The aim is to find the strain along [0001] under uniaxial stress at which GaAgO2 (R-3m) has a volume per atom of 11.88 Å³, within 0.01 Å³. Each run is a PBEsol calculation in VASP. Runs are possible at -0.8, 0, +0.8 and +1.6 % only.

At 0 %, the result is 11.93 Å³. Because stretching a crystal usually gives it more volume, a value that is too high calls for a move toward -0.8 %. That run gives 11.88 Å³. This is within the tolerance, and the search ends after two runs.